## A search among crystals of space group P-3m1 that contain molybdenum for a given basal-plane Drude plasma energy

The goal is a basal-plane Drude plasma energy of 7.340 eV, within 0.100 eV, among 8 crystals of space group P-3m1 that contain molybdenum. The candidates are calculated one by one with r2SCAN in the unnamed plane-wave code. Earlier calculations already give the volume per atom of each candidate, as listed in the table below.

```
candidate	volume per atom (Å³)
TaMo2	16.31
RuMo	14.65
WMo2	15.74
Nb2Mo	17.09
VMoC2	9.90
TaMo2C2N	10.56
W2Mo	15.82
HfMo2C3	10.96
```

Among crystals of space group P-3m1 that contain molybdenum, a larger volume per atom has mostly gone together with a higher basal-plane Drude plasma energy in earlier results. We use this to choose the next candidate.

The search begins with Nb2Mo, at 8.130 eV. The target lies below this value. The next crystal should have a smaller volume per atom, and RuMo, at 14.65 Å³, is chosen. Its result is 7.308 eV. This crystal therefore fulfils the search, which ends after two runs.